## Finding the pressure that gives NbAl3 (I4/mmm) the wanted lattice parameter a

Which pressure gives NbAl3 (I4/mmm) a lattice parameter a of 3.80 Å, within 0.01 Å? Calculations with r2SCAN in the unnamed plane-wave code settle this. We pick the answer from 0, 5, 10 and 15 GPa, because those are the only settings we can run.

Our first run uses 10 GPa and returns 3.75 Å. The current value is too low. Physics tells us that pressure usually shortens the lattice parameters. On that basis we pick 0 GPa next and get 3.83 Å.

From the last two runs, a linear estimate gives about 3.8 GPa. The nearest setting we can use is 5 GPa, and it gives 3.79 Å. That is within the tolerance, so no further runs are needed.